There are 8 films that contain carbon to choose from, and the target is a work function of 3.6 eV, within 0.1 eV. Each candidate gets its own PBE calculation in VASP 6.6.1.

Previous calculations supply the mean nearest-neighbour distance for all of the candidates, collected here.

| candidate | crystal structure | film | mean nearest-neighbour distance (Å) |
|---|---|---|---|
| HfSiC2(10-10) | P6_3mc | 11.7 Å | 1.932 |
| Ti2C(11-20) | R-3m | 4.6 Å | 2.037 |
| Hf4CN3(010) | C2/m | 4.8 Å | 2.217 |
| MoSiC2(11-20) | P6_3mc | 7.8 Å | 1.894 |
| ZrCS(010) | C2/m | 3.6 Å | 2.016 |
| LuNi2B2C(100) | I4/mmm | 8.7 Å | 1.832 |
| HfTi2CN2(110) | I4/mmm | 4.4 Å | 2.102 |
| Ti4CN(100) | Cmmm | 14.1 Å | 2.081 |

Guided by earlier results for films that contain carbon, the search relies on the finding that those with a larger mean nearest-neighbour distance mostly show a smaller work function.

First up is HfTi2CN2(110), with a result of 2.7 eV.

To bring the value up, a crystal with a smaller mean nearest-neighbour distance is chosen: MoSiC2(11-20), at 1.894 Å. It gives 4.6 eV.

A linear estimate aims at a mean nearest-neighbour distance of about 2.003 Å, and ZrCS(010), at 2.016 Å, is the nearest candidate remaining. It gives 4.7 eV.

Here ZrCS(010) goes the wrong way, which shows that mean nearest-neighbour distance is not the whole story. The search continues. Since the value is above the target, Ti4CN(100) follows, its mean nearest-neighbour distance of 2.081 Å being larger. It returns 3.6 eV.

This crystal fits, and the search ends here.